Calculations with PBEsol (VASP) were run on one candidate after the other to find which of 12 crystals of space group P2 has a formation energy of -0.80 eV/atom, with a tolerance of 0.10 eV/atom.

For reference, the table below lists the volume per atom of all candidates, taken from earlier calculations.

```
candidate	volume per atom (Å³)
SiSn3O8	10.819
Na6WPbO8	12.650
TiTaMoSi6	13.786
HfTaVSi6	14.215
Hf2TiSi3O12	15.626
GeSn3Pb4	36.287
ZrHfMoSi6	15.015
TiVMoSi6	13.169
Hf2TiMoO8	12.867
TiNbMoSi6	13.799
AuPdSn6Bi2	25.229
Ca2AgAu3Si2S8	21.843
```

The choice of candidates was guided by earlier results for crystals of space group P2, in which those with a larger volume per atom mostly show a higher formation energy. First in line is Hf2TiSi3O12, yielding -3.07 eV/atom. Below target. Next is GeSn3Pb4, chosen for its larger volume per atom (36.287 Å³), with the result 0.21 eV/atom. As the value is above the target, AuPdSn6Bi2 is chosen next for its smaller volume per atom of 25.229 Å³, and it gives -0.17 eV/atom. Too high. A crystal with a smaller volume per atom is chosen, Ca2AgAu3Si2S8 (21.843 Å³), and gives -0.78 eV/atom. The search thus ends with this crystal, which meets the target within the tolerance.